**Adjustment of biaxial strain in the (001) plane to reach a specified density for Hf4PtSi3 (Pm)**

The biaxial strain in the (001) plane at which the density of Hf4PtSi3 (Pm) reaches 11.20 g/cm³, within 0.02 g/cm³, is determined from PET-OMat-S calculations performed with UPET. Runs could be performed at 0, +1.5, +3 and +4.5 % only.

At 0 %, a value of 11.52 g/cm³ is obtained. The value obtained so far was too high. Since stretching a crystal usually lowers its density, the search was moved to +3 %, where 11.19 g/cm³ was obtained. This result is within the tolerance, so the search was concluded.